The aim is to find the strain along [11-20] under uniaxial stress at which WS2 (R3m) has a uniaxial stress of 1.8 GPa, within 0.4 GPa. Method: PBE+D3(BJ) in GPAW 26.7.0. Calculations can be done at -1.6, -0.8, +0.8 and +1.6 % and at no other setting.

At −1.6 % the result is −4.1 GPa. The current value is too low. It is known that more stretching needs more tensile stress. This points to +0.8 %, and the run there gives 1.9 GPa. That result is close enough to 1.8 GPa. The search stops after two runs.